The aim is to find the biaxial strain in the (001) plane that brings the volume per atom of BeO (P4_2/mnm) to 7.562 Å³ within 0.020 Å³, using PET-OMat-S calculations performed in UPET. The available runs are restricted to the settings -2, -1, 0, +1 and +2 %.

At 0 %, the first run yields 7.332 Å³.
As the current value is too low and stretching a crystal usually gives it more volume, the search moves to +1 %. The result there is 7.448 Å³.
The last two results, joined by a straight line, reach the target at roughly +2.0 %. At +2 %, the nearest available setting, the result is 7.575 Å³.
This lies within the tolerance, and the search is complete after three runs.